**Identification of a crystal with a specified transverse speed of sound among crystals that contain platinum**

Among 14 crystals that contain platinum, a crystal with a transverse speed of sound of 1.538 km/s (tolerance 0.080 km/s) was sought. Each candidate was calculated in turn with PET-MAD-S 1.6 in UPET 0.3.1.

From earlier calculations, the volume per atom was available for every candidate:

```
candidate       structure  volume per atom (Å³)
Al4CuPt            P4/mmm                 16.66
K2PtCl6             Fm-3m                 26.19
Ba4LiAuPt2As4        Imm2                 26.46
PtRu9               P-6m2                 13.70
PdPtGe               Amm2                 15.33
Al2PtRu            P4/mmm                 13.69
Cs2PtCl6            Fm-3m                 30.68
Rb2PtCl6            Fm-3m                 27.81
Pt4SiSn3               Pm                 18.46
AuPt                 R-3m                 16.32
AlPtMo6             P-4m2                 15.34
TaPtMo2          P4_2/mmc                 16.00
Au3Pt          Cu3Au type                 17.15
CdPd2Pt              C2/m                 16.01
```

Among crystals that contain platinum, earlier data showed volume per atom and transverse speed of sound mostly moving in opposite directions: a larger volume per atom usually meant a lower transverse speed of sound. Candidates were picked accordingly.

Cs2PtCl6 was calculated first. Its transverse speed of sound came out at 1.310 km/s. Too low. The next candidate, Rb2PtCl6, had a smaller volume per atom (27.81 Å³) and gave 1.423 km/s. Drawing a straight line through the last two points gave a volume per atom of about 24.89 Å³. K2PtCl6, with 26.19 Å³, was nearest among those left and yielded 1.575 km/s. This crystal matched the requirement, and the search ended after three runs.